Which of 11 crystals of space group C2/m has a Debye temperature of 695.3 K, within 10.0 K? To find out, we calculate the Debye temperature of one candidate after another with MACE-MPA-0 in MACE 0.3.16.

Earlier calculations provide the mean nearest-neighbour distance for every candidate, as summarised below.

```json
[
  {"candidate": "Ge3Sn2Te5", "mean nearest-neighbour distance (Å)": 3.0411},
  {"candidate": "La4AlCuO8", "mean nearest-neighbour distance (Å)": 2.0996},
  {"candidate": "Y6TaNbO14", "mean nearest-neighbour distance (Å)": 2.1124},
  {"candidate": "ZnNi2Pt3", "mean nearest-neighbour distance (Å)": 2.6254},
  {"candidate": "TaNb2CN2", "mean nearest-neighbour distance (Å)": 2.2050},
  {"candidate": "Ta2NbAlCo8", "mean nearest-neighbour distance (Å)": 2.4803},
  {"candidate": "Fe2Ni3Pt3", "mean nearest-neighbour distance (Å)": 2.5758},
  {"candidate": "KHgSe", "mean nearest-neighbour distance (Å)": 2.9653},
  {"candidate": "Hf2Ta3O10", "mean nearest-neighbour distance (Å)": 2.1685},
  {"candidate": "NbWGe4", "mean nearest-neighbour distance (Å)": 2.7484},
  {"candidate": "Ti2NbVN4", "mean nearest-neighbour distance (Å)": 2.0798}
]
```

Among crystals of space group C2/m, a larger mean nearest-neighbour distance has mostly gone together with a lower Debye temperature in earlier results. The search uses this as a guide.

A first calculation, for ZnNi2Pt3, yields 304.4 K. To bring the value up, we go to a smaller mean nearest-neighbour distance. The candidate Ti2NbVN4, at 2.0798 Å, gives 701.7 K. It matches the target of 695.3 K within the tolerance, and the search stops after two runs.